From a set of 9 crystals of four elements, a crystal with a maximum zone-centre phonon frequency without LO shift of 716 cm⁻¹, within 20 cm⁻¹, is to be found by successive PET-MAD-S 1.6 calculations with UPET. Values of the volume per atom from earlier calculations are given below for all candidates.

```
candidate    structure  volume per atom (Å³)
CaPb3Se2S2      P4/mmm                 27.42
Ti2V2WC5           R3m                  9.75
ScInBN3           P3m1                  9.87
Al2GaIn2As5         Cm                 24.93
Nb2W2CN3          Cmmm                 10.68
GeSb2Te3Se         R3m                 28.49
Lu6ZnInC2       P4/mmm                 20.86
TaNbCN            Imm2                 11.21
Rb2CuBiCl6      P4/mmm                 29.26
```

Candidates are selected on the basis that, for crystals of four elements, earlier results mostly link a larger volume per atom with a lower maximum zone-centre phonon frequency without LO shift.

Calculation of the first candidate, Lu6ZnInC2, gives 525 cm⁻¹. As the result is too low, TaNbCN is calculated next, its volume per atom of 11.21 Å³ being smaller. It yields 675 cm⁻¹. The value falls short of the target, so a candidate with a smaller volume per atom is chosen. For Ti2V2WC5 (9.75 Å³), 709 cm⁻¹ is obtained. This result is within the tolerance, so this crystal was identified as the one sought.